### Which biaxial strain in the (0001) plane gives SrMn2As2 (P-3m1) the wanted net spin moment per atom

The target is a net spin moment per atom of 1.063 μB for SrMn2As2 (P-3m1), with a tolerance of 0.008 μB. The setting varied is biaxial strain in the (0001) plane. Each run is a PBEsol calculation in Quantum ESPRESSO 7.5. No setting other than -2, -1, 0, +1 and +2 % is open for a run.

The first run, at -1 %, gives 0.935 μB. This falls short of the target. To learn which way the value moves, the next run is at -2 %. The result is 0.912 μB. Moving that way made things worse. The other side is tried next, at +1 %. The result is 1.025 μB. A straight line through the last two runs reaches the target at about +2.0 %. The nearest available setting is +2 %. It gives 1.065 μB. This is within the tolerance of the target. The search ends.